This section searches 16 crystals of three elements for one whose band gap equals 1.4 eV, allowing a deviation of 0.2 eV. Each candidate is calculated separately in VASP with mBJ. The crystal structures used in these calculations had previously been relaxed with PBEsol. For all candidates, the mean atomic mass is known in advance and is given below.

| candidate | structure | mean atomic mass (u) |
|---|---|---|
| CsYO2 | P6_3/mmc | 63.5 |
| KHgSb | P6_3/mmc | 120.5 |
| LiAlS2 | P3m1 | 24.5 |
| AlGa2As3 | P6_3mc | 65.2 |
| MgZnO2 | P-4m2 | 30.4 |
| Al3GaSb4 | P3m1 | 79.7 |
| Li2CuSb | F-43m | 49.8 |
| NaLiO | P4/nmm | 15.3 |
| AlSbO4 | P3_221 | 35.5 |
| AlGa2P3 | I-4m2 | 43.2 |
| SiGeO4 | Pmmm | 27.5 |
| ZnSnN2 | R3m | 53.0 |
| ZrPtGe | half-Heusler | 119.6 |
| Cd4Te3Se | P-4m2 | 113.9 |
| PbZrO3 | Pnma | 69.3 |
| ZnCdSe2 | P3m1 | 83.9 |

The choice of candidates draws on earlier results for crystals of three elements, which indicate that a higher mean atomic mass mostly goes together with a smaller band gap.

The search begins with NaLiO, for which the calculation gives 6.2 eV. The result is above the target, which points to a crystal with a higher mean atomic mass. For Cd4Te3Se, with a mean atomic mass of 113.9 u, the value obtained is 1.7 eV. The straight line defined by the last two results reaches the target at a mean atomic mass of approximately 120.5 u. The next calculation is therefore made for KHgSb, whose mean atomic mass of 120.5 u is closest, and gives 0.0 eV. A straight line through the last two results places the target at a mean atomic mass of about 115.1 u. Of the remaining candidates, ZrPtGe comes nearest, with 119.6 u, and it gives 1.4 eV. With this result, the crystal sought has been found, the target of 1.4 eV having been met after four runs.